Here we search for the share of Se replaced by S that gives GaCuSe2 (P4/mmm) a lattice parameter c of 5.178 Å, within 0.008 Å, using r2SCAN in GPAW. Only the settings 0, 25, 50, 75 and 100 % are available for runs.

A first run at 75 % gives 4.985 Å. Too low. To learn which way to move, we run a second time at 25 % and get 5.199 Å. Now the target is enclosed by the runs at 25 % and 75 %. Between them we pick 50 %, which gives 5.180 Å. The result is within the tolerance, so no more runs are needed. The search took three runs. An interpolation between the runs puts exactly 5.178 Å at about 50.3 %.